### Locating the share of O replaced by N that yields a desired distance to the site's neighbours for Ta2O5 (Cmmm)

At which share of O replaced by N does the distance to the site's neighbours of Ta2O5 (Cmmm) reach 2.0879 Å, within 0.0007 Å? We answer this with PBE calculations in the unnamed plane-wave code. No setting other than 0, 2, 3.33 and 5 % can be sampled.

We start at 0 % and obtain 2.0766 Å. The first run used a setting at one end of the available range and gave a value below the target, so only settings on one side remain. The next run, at 3.33 %, gives 2.0899 Å. The runs at 0 % and 3.33 % enclose the target. An intermediate run at 2 % returns 2.0881 Å. The result is close enough to the target of 2.0879 Å, so no further runs are needed.